## Finding the biaxial strain in the (001) plane that gives La2Ni5Cu5 (Amm2) a wanted mean nearest-neighbour distance

At which biaxial strain in the (001) plane does the mean nearest-neighbour distance of La2Ni5Cu5 (Amm2) reach 2.5298 Å, within 0.0030 Å? We answer this with PET-OMat-S calculations in UPET 0.3.1. Keep in mind that runs can be done at -4.5, -3, -1.5 and 0 % and nowhere in between.

The search begins at 0 %, which gives 2.5455 Å. So far the result is too high. We know that stretching a crystal usually moves its atoms apart, so we move to -3 % and get 2.5087 Å. A straight line through the last two runs reaches the target at about -1.3 %. The nearest available setting is -1.5 %, which gives 2.5279 Å. This is within the tolerance, so the search stops here.